For ZnFeNiO4 (Imma), the biaxial strain in the (100) plane is sought at which the in-plane stress equals 0.7 GPa to within 0.2 GPa. The runs were made in the chgnet package with CHGNet 0.3.0. The runs are limited to -1, -0.5, +0.5 and +1 %, and no other settings can be calculated.

A first run was made at -0.5 %, giving -0.8 GPa.

With the value so far being too low, the search is moved towards +0.5 %, because more stretching needs more tensile stress. This run gives 0.8 GPa. The value is accepted, since it falls within the tolerance of the target. The search ends after two runs.